Candidates among sheets that contain iodine for a wanted electron affinity

I looked for an electron affinity of 3.5 eV, within 0.1 eV, among 9 sheets that contain iodine. Each candidate was calculated in turn, using PBE in GPAW.

Here is the mean nearest-neighbour distance of each candidate from earlier calculations.

```json
[
  {"candidate": "VIBrO", "mean nearest-neighbour distance (Å)": 2.1517},
  {"candidate": "MgCdI4", "mean nearest-neighbour distance (Å)": 2.9698},
  {"candidate": "InI", "mean nearest-neighbour distance (Å)": 3.2392},
  {"candidate": "PI3", "mean nearest-neighbour distance (Å)": 2.8049},
  {"candidate": "In2TlI3", "mean nearest-neighbour distance (Å)": 3.2656},
  {"candidate": "MgSnI4Br2", "mean nearest-neighbour distance (Å)": 2.7885},
  {"candidate": "ZrHfI2N2", "mean nearest-neighbour distance (Å)": 2.4603},
  {"candidate": "KI", "mean nearest-neighbour distance (Å)": 3.5275},
  {"candidate": "CuI", "mean nearest-neighbour distance (Å)": 2.6843}
]
```

I chose by mean nearest-neighbour distance. In earlier results for sheets that contain iodine, crystals with a larger mean nearest-neighbour distance mostly have a smaller electron affinity.

The first run was for MgSnI4Br2. It gave an electron affinity of 5.3 eV. Too high. Next was KI, with a larger mean nearest-neighbour distance of 3.5275 Å. The result was 1.8 eV. A straight line through the two latest results hits the target at a mean nearest-neighbour distance of about 3.1686 Å. The best match left is InI, at 3.2392 Å, and it gave 2.7 eV. A linear estimate from the last two results points to a mean nearest-neighbour distance near 2.9829 Å. The closest remaining candidate is MgCdI4 (2.9698 Å). The result was 4.1 eV. The search came up empty after four runs. For a target of 3.5 eV, the results and the search rule say the mean nearest-neighbour distance should lie between 2.9698 Å and 3.2392 Å. No untried candidate does. MgCdI4 was the closest, at 4.1 eV.